# A target band gap among crystals that contain mercury

Let's search 16 crystals that contain mercury for one whose band gap comes to 0.67 eV, within 0.08 eV, calculating one candidate at a time with HSE06 in VASP 6.6.1. One thing to keep in mind is that the structures were relaxed beforehand with a different method, PBEsol.

Already known for each candidate is its mean atomic mass, shown below.

| candidate | structure | mean atomic mass (u) |
|---|---|---|
| ZnHgSeS | Pmm2 | 94.25 |
| Ag2HgSiO4 | Pc | 63.55 |
| Zn4BeCdHg2Te4Se4 | Fmm2 | 100.65 |
| HgPbTeSe | P3m1 | 153.59 |
| HgPbS2 | P3m1 | 117.98 |
| Mg2Cd3Hg3O8 | Pm | 69.73 |
| MgCdHg2Te4 | Pc | 131.04 |
| HgSe | P3_221 | 139.78 |
| ZnHgSeSO8 | Pm | 42.08 |
| Cu2HgSnSe4 | I-4 | 95.28 |
| ZnHgTeSe | P3m1 | 118.14 |
| MgHgS2 | P-4m2 | 72.25 |
| Hg4TeS3 | P-43m | 128.27 |
| ZnHgTeSe | Pmm2 | 118.14 |
| Hg7Se2S5 | I-4m2 | 123.03 |
| HgPb2Te3 | P-3m1 | 166.30 |

Earlier results for crystals that contain mercury show that those with a higher mean atomic mass mostly have a smaller band gap, so we use that to choose.

Starting with Zn4BeCdHg2Te4Se4, we get a band gap of 1.28 eV.

The result exceeds the target, and the search turns to a higher mean atomic mass. The choice is Hg7Se2S5, at 123.03 u, which yields 0.20 eV.

Drawing a straight line through these two points, the target falls near a mean atomic mass of 113.29 u. Closest among the remaining crystals is HgPbS2 (117.98 u), which gives 1.44 eV.

The value is too high. A crystal with a higher mean atomic mass is taken next, ZnHgTeSe (P3m1) (118.14 u), and gives 0.66 eV.

Here we have it: this crystal is the one we wanted.